Selecting among crystals that contain germanium by band gap

The aim here is to find which of 8 crystals that contain germanium has a band gap of 2.29 eV within 0.10 eV, calculating the band gap with PBE in CP2K 2026.2 for one candidate at a time. The crystal structures used here had been relaxed beforehand with r2SCAN.

For every candidate, the table below gives the mean atomic mass, which was known beforehand.

| candidate | mean atomic mass (u) |
|---|---|
| SiGe3O8 (C2/m) | 31.16 |
| PdPt3Si2Ge2 (Pm) | 111.64 |
| SiGe (P6_3mc) | 50.36 |
| Mg2GeSnO6 (R3) | 33.59 |
| Ga3Ge2 (P4/mbm) | 70.89 |
| Zn4SiGeO8 (P3m1) | 35.02 |
| In2SiGeO7 (Cm) | 40.21 |
| Hf2V2Si3Ge (Pm) | 76.97 |

Since earlier results for crystals that contain germanium mostly pair a higher mean atomic mass with a smaller band gap, candidates were chosen with this in mind. For Hf2V2Si3Ge, the first candidate, the calculated band gap is 0.00 eV. Since the result lies below the target, the next candidate has a lower mean atomic mass. It is SiGe3O8, at 31.16 u, and it gives 2.24 eV. That matches 2.29 eV within the tolerance, so this crystal is the one being looked for.